The target is a density of 5.73 g/cm³ for HfAl8Co4 (I4/mmm), within 0.02 g/cm³. To find the biaxial strain in the (110) plane that gives it, runs with MACE-MPA-0 in MACE were made. For this search, the permitted settings are 0, +1.5, +3 and +4.5 % and no others.

At +3 %, the first run gives 5.61 g/cm³. So far the value is too low. Since stretching a crystal usually lowers its density, the next setting lies on the side that corrects this, and 0 % gives 5.85 g/cm³. A straight line through the last two runs reaches the target at about +1.5 %. The nearest available setting is +1.5 %, which gives 5.73 g/cm³. The target of 5.73 g/cm³ is met within the tolerance, and no further runs are needed.

For reference, the complete set of runs is tabulated here in chronological order.

| strain (%) | density (g/cm³) |
|---|---|
| 3 | 5.61 |
| 0 | 5.85 |
| 1.5 | 5.73 |